The strain along [001] under uniaxial stress at which the density of TaC (rock salt) reaches 14.249 g/cm³ within 0.020 g/cm³ is sought. It is determined by MACE-MPA-0 calculations with MACE 0.3.16. Runs are restricted to 0, +1.2, +2.4 and +3.6 %, and no other settings can be used.

The calculation at +2.4 % yields 14.153 g/cm³. It is known that stretching a crystal usually lowers its density. With the current value too low, 0 % was therefore chosen next, and 14.352 g/cm³ was obtained. A linear estimate from the last two runs puts the target near +1.2 %. At +1.2 %, the closest setting available, 14.253 g/cm³ is obtained. Since the target is reached within the tolerance, the search is complete.